Exercise: choosing among crystals that contain magnesium by minimum direct gap

Problem: 10 crystals that contain magnesium are candidates for a minimum direct gap of 3.0 eV, within 0.1 eV. We calculate them one by one with r2SCAN in the unnamed plane-wave code. Each candidate's mean atomic mass is available from the start:

| candidate | structure | mean atomic mass (u) |
|---|---|---|
| Mg2TaAlO6 | Fm-3m | 35 |
| Mg2TiSnO6 | Pmm2 | 31 |
| MgZn4SeS4 | R3m | 49 |
| MgAu2SiSe3S | Cm | 89 |
| MgCd5Te6 | P3m1 | 113 |
| Mg2GeSnS6 | R3 | 43 |
| Mg2CdHg3O6 | C2/m | 72 |
| Mg6SeS5 | P-62m | 32 |
| MgHfO3 | P4mm | 50 |
| MgZnSe2 | R3m | 62 |

Guide: in earlier results for crystals that contain magnesium, the minimum direct gap is mostly smaller where the mean atomic mass is higher. Calculating MgZnSe2 first yields a minimum direct gap of 2.2 eV. Too low, so the next pick has a lower mean atomic mass: Mg2TaAlO6, 35 u, giving 2.5 eV. Since the value is too low, Mg2TiSnO6 follows, its mean atomic mass being lower at 31 u. It yields 3.0 eV. This is the one looked for. It agrees with 3.0 eV within the tolerance.